## The share of Cd replaced by Hg at which CdS (wurtzite) reaches the lattice parameter a I was after

Using Stillinger-Weber in LAMMPS 22 Jul 2025, I looked for the share of Cd replaced by Hg at which the lattice parameter a of CdS (wurtzite) equals 4.1413 Å to within 0.0005 Å. Only the following settings could be computed: 0, 33.3, 66.7, 83.3 and 100 %.

I began with 83.3 %, which gives 4.1396 Å.

The result is too low, and I do not yet know which way to turn. At 100 %, I get 4.1422 Å.

In the end no setting did the job. 83.3 % and 100 % are neighbours in the range, and the target of 4.1413 Å lies between their results, but neither lands within the tolerance. The closer of the two is 100 %, with 4.1422 Å. A straight line between them would reach the target at about 94 %.